At which strain along [001] under uniaxial stress does the volume per atom of SrTi2PbO6 (I-42m) reach 12.43 Å³? A deviation of 0.01 Å³ is allowed. The runs use PBE in the unnamed code. The settings at which a calculation may be performed are restricted to 0, +1, +2 and +3 %.

Start at +3 %. The result is 12.48 Å³.

So far the result was too high. It is known that stretching a crystal usually gives it more volume. That pointed to +2 % as the next setting. The run gave 12.43 Å³.

The value is close enough to the target. No further runs are needed.